**LiScS2 (R-3m): reaching a target phonon-limited hole mobility at 300 K along the stress by varying the strain along [1-100] under uniaxial stress**

For LiScS2 (R-3m), we look for the strain along [1-100] under uniaxial stress that brings the phonon-limited hole mobility at 300 K along the stress to 25.82 cm²/(V s), allowing a tolerance of 2.00 cm²/(V s). Each run is a PBEsol calculation in Quantum ESPRESSO. Mobilities combine HSE06 bands (VASP) with GGA electron–phonon couplings (Quantum ESPRESSO). The settings open to us are limited to 0, +0.75, +1.5 and +2.25 %, so only these can be considered.

Our starting point is 0 %. There the result is 46.11 cm²/(V s). Too high at the first, end-of-range setting. That leaves settings on one side only. The next, +1.5 %, gives 19.30 cm²/(V s). Since the target falls between the values at 0 % and +1.5 %, the next run is at +0.75 %, between these two settings. We obtain 27.02 cm²/(V s). This meets the target: at +0.75 % the value is 27.02 cm²/(V s), against the target of 25.82 cm²/(V s). The search took three runs. By interpolation between the runs, the exact value 25.82 cm²/(V s) corresponds to about +0.867 %.

All runs described above are summarised in the next table, in the order in which they were made.

| strain (%) | phonon-limited hole mobility at 300 K along the stress (cm²/(V s)) |
|---|---|
| 0 | 46.11 |
| 1.5 | 19.30 |
| 0.75 | 27.02 |